# Finding a crystal with a given ionisation energy among films that contain indium

Here we search for an ionisation energy of 4.84 eV, within 0.05 eV, among 15 films that contain indium. Candidates are calculated one at a time with PBEsol in the unnamed plane-wave code.

The table below lists the band gap for each candidate, taken from earlier calculations.

| candidate | crystal structure | film | band gap (eV) |
|---|---|---|---|
| GaInO3(100) | C2/m | 19.1 Å | 1.7 |
| Al2Ga2InSb5(11-20) | R3m | 8.8 Å | 0.6 |
| Ga4InAs5(11-20) | R3m | 4.1 Å | 1.5 |
| In2AsN(11-20) | R3m | 3.9 Å | 1.3 |
| In5Bi2P3(100) | I-4m2 | 4.4 Å | 0.6 |
| AlGaIn2Sb4(11-20) | P3m1 | 8.9 Å | 1.0 |
| Al2GaInSbAs3(010) | Cm | 10.4 Å | 0.7 |
| In3AsP2(100) | Imm2 | 4.2 Å | 1.6 |
| GaInSb2(100) | Pmn2_1 | 4.5 Å | 1.0 |
| Ga2InAsP2(010) | Imm2 | 12.0 Å | 0.6 |
| Sc2AlInN4(010) | Cm | 6.3 Å | 1.0 |
| Al2Ga3InSb6(10-10) | P31m | 19.7 Å | 0.6 |
| Ga3InSb2AsP(010) | Cm | 4.2 Å | 1.3 |
| La2ScInO6(010) | P2_1/c | 11.7 Å | 2.9 |
| In2CS(11-20) | P3m1 | 7.6 Å | 0.5 |

Earlier results tell us something useful here: among films that contain indium, the ionisation energy is mostly higher when the band gap is larger. The choice of candidates follows this trend. First we calculate In5Bi2P3(100) and obtain 4.36 eV. The result is below the target. We therefore pick a crystal with a larger band gap, AlGaIn2Sb4(11-20) (1.0 eV), and get 4.87 eV. AlGaIn2Sb4(11-20) meets the target with 4.87 eV, after two runs.